This search goes through 10 films with (001) faces to find one with an ionisation energy of 4.935 eV, within 0.100 eV. The ionisation energy is calculated with PBE in VASP, one candidate at a time.

The table below collects the band gap for all candidates, known from earlier calculations.

| candidate | crystal structure | film | band gap (eV) |
|---|---|---|---|
| CsRb2Cl3(001) | – | 11 Å, Rb at the surface | 4.4 |
| MgO(001) | rock salt | 8.5 Å | 3.5 |
| CsI3(001) | Pnma | 5.2 Å | 2.1 |
| HfO2(001) | rutile | 9.7 Å | 3.9 |
| KNaSe(001) | Pnma | 8.8 Å | 1.8 |
| PbSeO3(001) | P2_1/m | 12.8 Å | 3.3 |
| Si2Ge(001) | C2/m | 4.5 Å, H-capped | 1.7 |
| K3BrCl2(001) | Immm | 13.8 Å | 4.2 |
| CsClO4(001) | F-43m | 16.2 Å | 5.2 |
| Na4IrO4(001) | I4/m | 7.1 Å | 0.2 |

For films with (001) faces, earlier results show a common pattern: when the band gap is larger, the ionisation energy is mostly higher as well. Let's use that to pick candidates. To start, we calculate CsI3(001) and obtain 6.091 eV. The value lies above the target. A crystal with a smaller band gap is therefore next: Na4IrO4(001), whose band gap is 0.2 eV. It gives 3.634 eV. A straight line through the last two results puts the target at a band gap of about 1.2 eV. Among the crystals left, Si2Ge(001) comes nearest (1.7 eV), and it gives 5.054 eV. After three runs, it is time to take stock. The rule behind the search, together with the results we have, places the wanted band gap between 0.2 eV and 1.7 eV. No candidate that is still untried lies in that range. Of everything computed, Si2Ge(001) came nearest, at 5.054 eV.